**Search over strain along [0001] under uniaxial stress for a chosen transverse strain of HfMn6Sn6 (P6/mmm)**

The question here is which strain along [0001] under uniaxial stress brings the transverse strain of HfMn6Sn6 (P6/mmm) to 0.139 %, within 0.020 %. I ran PET-OMat-S in UPET 0.3.1 to find it. The available runs cover -1.5, -0.75, +0.75 and +1.5 % and nothing in between.

My first calculation is at -0.75 %. It gives 0.095 %.

At this point the value was too low, and it is known that a crystal that is stretched in one direction usually shrinks across it. Following that, I tried -1.5 %, which gave 0.197 %. The search ends without a match. The target, 0.139 %, falls between the results for the neighbouring settings -1.5 % and -0.75 %, and neither of them is close enough. I list -0.75 % as the nearest, with 0.095 %. Interpolating linearly between the two, I would expect the target at about -1.07 %.